Using optB88-vdW in CP2K, I search for the biaxial strain in the (001) plane at which the volume per atom of CaC2 (I4/mmm) equals 16.679 Å³, within 0.070 Å³. For this question, I am limited to 0, +1.5, +3 and +4.5 %.

I begin at +4.5 %, which gives 17.155 Å³. My result is too high at this point. Since stretching a crystal usually gives it more volume, the next setting should be +3 %. It gives 16.700 Å³. That is close enough to the target of 16.679 Å³, and I stop after two runs.